Here it is shown how one of 15 crystals of space group P3m1 can be found with an elastic constant C44 within 1.00 GPa of 20.83 GPa. Each calculation is made with r2SCAN in GPAW and covers a single candidate.

For each candidate, the mean nearest-neighbour distance has been calculated before. The values are as follows.

```
candidate   mean nearest-neighbour distance (Å)
Cd3HgSeS3                                  2.57
In3SbP2                                    2.60
Si3Ge                                      2.37
HgZnTe2                                    2.70
ZnCdHgS3                                   2.44
Al3SbP2                                    2.42
Zn3HgSe2S2                                 2.39
ZnCd2Se3                                   2.55
NaLi5Bi2                                   2.84
AlGaInP3                                   2.39
AlIn2Sb3                                   2.75
Hg3TeSeS                                   2.66
SiGe                                       2.39
AlInAs2                                    2.51
Zn2CdSe3                                   2.48
```

For crystals of space group P3m1, the mean nearest-neighbour distance and the elastic constant C44 have mostly moved in opposite directions in earlier results: a larger mean nearest-neighbour distance went with a lower elastic constant C44. The next candidate is chosen on this basis.

To begin with, the elastic constant C44 of ZnCdHgS3 is calculated. It is 16.71 GPa. A smaller mean nearest-neighbour distance should bring the value up, so Zn3HgSe2S2 is chosen, with 2.39 Å. Its result is 21.47 GPa. This crystal is therefore the one that was looked for, and the search is complete.